Which of 8 films with (110) faces reaches an ionisation energy of 5.616 eV, within 0.090 eV? To answer this, I computed the ionisation energy of one candidate at a time with LDA in CP2K 2026.2. I took the crystal structures from earlier relaxations performed with HSE06. Table 1 lists the band gap of each candidate, taken from earlier calculations.

<table>
<tr><th>candidate</th><th>crystal structure</th><th>film</th><th>band gap (eV)</th></tr>
<tr><td>HgZnTe2(110)</td><td>I-42d</td><td>8.9 Å</td><td>1.19</td></tr>
<tr><td>HC2N3(110)</td><td>Cmc2_1</td><td>7.7 Å</td><td>3.11</td></tr>
<tr><td>MgHgTe2(110)</td><td>I-42d</td><td>9.1 Å</td><td>1.46</td></tr>
<tr><td>GaAlSb2(110)</td><td>I-42d</td><td>13.0 Å</td><td>0.64</td></tr>
<tr><td>Bi2SeO6(110)</td><td>Ccce</td><td>10.7 Å</td><td>2.61</td></tr>
<tr><td>La2SeNF(110)</td><td>C2/m</td><td>15.1 Å</td><td>1.99</td></tr>
<tr><td>GeSn4Te5(110)</td><td>I4</td><td>13.9 Å</td><td>0.88</td></tr>
<tr><td>SnO2(110)</td><td>Pbcn</td><td>3.7 Å</td><td>1.54</td></tr>
</table>

I chose candidates using a trend seen in earlier results for films with (110) faces: those with a larger band gap mostly also have a higher ionisation energy. The search opened with GeSn4Te5(110), which yielded 4.782 eV. The result lies below the target, which calls for a larger band gap. I took MgHgTe2(110), at 1.46 eV, and its calculation gave 5.565 eV. With this result inside the tolerance, I identified this crystal as the one sought.